Among 12 crystals of space group R3, the aim is a density of 8.356 g/cm³ within 0.200 g/cm³. Candidates are calculated one after another with r2SCAN+rVV10 in VASP.

The following table lists the known mean atomic mass of every candidate.

```
candidate   mean atomic mass (u)
SnPb3O6                     83.6
Ru4Si3Pb                    87.0
NiIClO8                     31.7
MnBiO3                      62.4
Ru4Si3Sn                    75.9
PdIClO8                     36.1
Co2P2Se3S3                  51.3
Ge3Sn3N8                    49.0
Ga3In3WO12                  48.9
NbSn2BiO6                   63.5
Al5BN6                      19.1
AlGa5N6                     38.3
```

In earlier results for crystals of space group R3, those with a higher mean atomic mass were mostly the ones with a higher density. This is used to pick the next candidate.

The search begins with Ga3In3WO12, which gives 7.222 g/cm³.

The next candidate, MnBiO3, has a higher mean atomic mass (62.4 u), as the last result was too low. It gives 8.543 g/cm³.

The target of 8.356 g/cm³ is met within the tolerance by this crystal, and no further candidates are needed.